Suppose a transverse speed of sound of 4.72 km/s is required, within 0.07 km/s. Which of 10 crystals of space group P-6m2 provides it? We calculate candidates one at a time, using UPET with PET-OMat-S. From earlier calculations we already have the volume per atom for every candidate:

```
candidate,volume per atom (Å³)
WP2,16.81
TiGa2Ag,16.83
NiRu2Mo,13.65
NbCrN2,9.73
Cs2HfPCl,39.93
Ni4HgGe,13.11
Ta6VSiC4,13.12
ZrTaInC,17.02
Ni2CuRu,11.95
LaCdGe,26.14
```

Since earlier results for crystals of space group P-6m2 show that a larger volume per atom mostly comes with a lower transverse speed of sound, the volume per atom serves as a guide. A first calculation on WP2 returns 2.81 km/s. As the value falls short of the target, the next candidate should have a smaller volume per atom. This is Ni2CuRu, at 11.95 Å³, which gives 2.84 km/s. To bring the value up, the next candidate has a smaller volume per atom: NbCrN2 (9.73 Å³). It returns 4.73 km/s. Since this crystal meets the target, the search is complete after three runs.